## A search through crystals of space group F-43m for a specific band gap

To find which of 9 crystals of space group F-43m has a band gap of 1.7 eV within 0.1 eV, I calculated the band gap for one candidate at a time with WC in ABINIT 10.8.3. Before these calculations, the structures had been relaxed with a different method, PBEsol.

The mean atomic mass of each candidate, known in advance, is listed here.

```
candidate    mean atomic mass (u)
TaRhWMo                    140.91
CsRbTlSbCl6                 75.72
TaRuWMo                    140.45
TaIrWMo                    163.24
Al2AsP                      39.96
CsRbYTlCl6                  72.44
CsRbScTlCl6                 68.04
Be4TeO7                     22.97
CsRbTlBiCl6                 84.44
```

Earlier results for crystals of space group F-43m show that those with a higher mean atomic mass mostly have a smaller band gap. That is a useful guide when choosing the next candidate.

Starting with TaRuWMo, the result is 0.0 eV. We are below the target, so I chose CsRbTlBiCl6, which has a lower mean atomic mass (84.44 u). The calculation gives 1.7 eV. So this crystal is the one, found after two runs.